Using MACE at the MACE-MPA-0 level, we searched for the pressure giving Ti3Nb3C4 (P-3m1) a lattice parameter c of 15.3295 Å, within 0.0200 Å. We can carry out calculations at 0, 2.5, 5 and 10 GPa, and at no other settings.

We started at 0 GPa, which gives 15.4255 Å. So far the result is too high, and pressure usually shortens the lattice parameters. That points to 5 GPa, which gives 15.2512 Å.

The last two points, joined by a straight line, meet the target at about 2.8 GPa. We used 2.5 GPa, the nearest setting, which gives 15.3342 Å. This is close enough to 15.3295 Å, and the search ends after three runs.